Maximum zone-centre phonon frequency without LO shift among crystals of space group P3m1

The candidates are 14 crystals of space group P3m1. The goal is a maximum zone-centre phonon frequency without LO shift of 226 cm⁻¹, within 20 cm⁻¹. We calculate the maximum zone-centre phonon frequency without LO shift of one candidate after another, with PET-OMat-S in UPET 0.3.1.

The candidates and their known mean atomic mass are listed here.

```
candidate,mean atomic mass (u)
NiPdGe,79
MnCo8Ni,59
HfSi5Ge3C3,48
FeCo4Ni3,58
Mg5In3,58
Si4GeSn,51
V3WSi2C2,52
Al2RhIr,87
Al2GaSbN4,38
CuAuPdSn,121
MgGeN2,31
Mg2Cd2HgS5,63
ZrHfCN,74
Al4Ga2As5N,53
```

Among crystals of space group P3m1, earlier results link mean atomic mass and maximum zone-centre phonon frequency without LO shift. A higher mean atomic mass mostly means a lower maximum zone-centre phonon frequency without LO shift. We pick candidates on that basis. The calculation for MnCo8Ni comes first. It gives a maximum zone-centre phonon frequency without LO shift of 275 cm⁻¹. Above the target. The next candidate, ZrHfCN, has a higher mean atomic mass of 74 u. It gives 682 cm⁻¹. The result for ZrHfCN moved away from the target. This goes against the rule of thumb. So the mean atomic mass is not all that counts. The search goes on. Since the result was above the target, I moved to a higher mean atomic mass and tried CuAuPdSn (121 u), which gave 224 cm⁻¹. This crystal matches the target. The search ends.